The question now is which of 11 point defects in crystals that contain aluminium has a change in volume per atom of 0.42 %, to within 0.08 %. I calculate the change in volume per atom with GFN1-xTB in tblite, one candidate at a time. From earlier calculations I already know the distance to the site's neighbours of each candidate:

```
candidate	crystal structure	defect	mean distance to neighbours (Å)
Al5In3P8	Cm	Ge-doped, cell of 32 atoms	2.459
Al2AsP	Cm	Cd-doped, cell of 36 atoms	2.678
GaAlP2	R3m	14.3% Si	2.298
AlGa5As6	Pm	Hg-doped, cell of 24 atoms	2.664
Al3Ga4As7	R3m	P-doped, cell of 42 atoms	2.441
Al6As3P2N	P31m	Sn-doped, cell of 36 atoms	2.298
AlGa2BAs4	P3m1	Cd-doped, cell of 72 atoms	2.554
Al6As5P	Pm	Mg-doped, cell of 24 atoms	2.487
AlGaIn3P5	R3m	Hg-doped, cell of 40 atoms	2.623
AlGaAsP	Pmm2	12.5% Zn	2.542
Al4GaAs4P	R3m	Se-doped, cell of 40 atoms	2.546
```

Earlier results tell me that, for point defects in crystals that contain aluminium, the change in volume per atom mostly follows the distance to the site's neighbours. This guides which candidate I try next.

The first candidate is Ge-doped Al5In3P8. It gives -0.10 %. Too low, then. I move to Se-doped Al4GaAs4P, whose distance to the site's neighbours is larger at 2.546 Å, and get 1.89 %. A straight line through the last two results puts the target at a distance to the site's neighbours of about 2.482 Å. Of the crystals left, Mg-doped Al6As5P comes nearest, at 2.487 Å, and it gives 0.86 %. So the search finds nothing. My results, read together with the rule behind the search, put the wanted distance to the site's neighbours between 2.459 Å and 2.487 Å, yet I have no untried candidate in that range. For reference, the closest value was the one for Mg-doped Al6As5P, 0.86 %.